Calculations with SevenNet-0 in SevenNet are used to determine the biaxial strain in the (001) plane at which the maximum zone-centre phonon frequency without LO shift of RbNaH2O2 (Pm) equals 3760.9 cm⁻¹, within 0.7 cm⁻¹. It is assumed that runs are possible at 0, +1, +2 and +3 % and at no other settings.

A starting value of 3774.5 cm⁻¹ is obtained at 0 %. The value from the first run, made at a limiting setting, is too high. The search is thus confined to one side, and +1 % is tried next, giving 3770.6 cm⁻¹. A straight-line estimate from the last two runs gives approximately +3.5 %. The nearest possible setting, +3 %, is taken, and a value of 3761.1 cm⁻¹ results. The required value, 3760.9 cm⁻¹, is reproduced within the tolerance, and the search is concluded.